We want to find the biaxial strain in the (11-20) plane at which the maximum zone-centre phonon frequency without LO shift of SiGe5 (P3m1) comes to 369.7 cm⁻¹, to within 0.8 cm⁻¹, and use PBE calculations in GPAW for this purpose. The calculations can only be run at the following settings: 0, +0.75, +1.5 and +2.25 %.

The first run, at 0 %, gives 380.5 cm⁻¹. Since the first run, made at the end of the range, gave a value that was too high, every setting that could lower it lies on the same side. We take +0.75 % next and find 374.9 cm⁻¹. The linear estimate from the last two runs is about +1.45 %. The nearest available setting is +1.5 %, and there the value is 369.4 cm⁻¹. The result therefore meets the target of 369.7 cm⁻¹ within the tolerance, and we end the search.